Setting the biaxial strain in its plane to obtain a target ionisation energy for Ge4Te2SeS (single layer)

Using VASP and rev-vdW-DF2, we look for the biaxial strain in its plane at which the calculated ionisation energy of Ge4Te2SeS (single layer) equals 4.76 eV, allowing a deviation of 0.01 eV. For this task, the runs have been set up at 0, +0.8, +1.6 and +3.2 % and at no other settings.

At +3.2 %, where we start, the calculation gives 4.87 eV. Since the first run already sat at an end of the range and came out too high, the search can only move the other way. +1.6 % gives 4.76 eV. This meets the target of 4.76 eV within the tolerance, and the search is complete.